We search for the biaxial strain in the (001) plane that brings the volume per atom of FeNi9Pt2 (Cmmm) to 11.857 Å³, with a tolerance of 0.006 Å³. Each run uses SevenNet-0 in SevenNet. The choice of settings is limited to 0, +1.5, +3 and +4.5 %.

We start at +3 % and obtain 11.844 Å³.

It is known that stretching a crystal usually gives it more volume. The value so far is too low, so the next run uses +4.5 %, with a result of 11.874 Å³. The settings +3 % and +4.5 % are neighbours, and the target of 11.857 Å³ lies between their results. Neither result is within the tolerance. The closest is +3 %, with 11.844 Å³. A straight line between the two results reaches the target at about +3.6 %.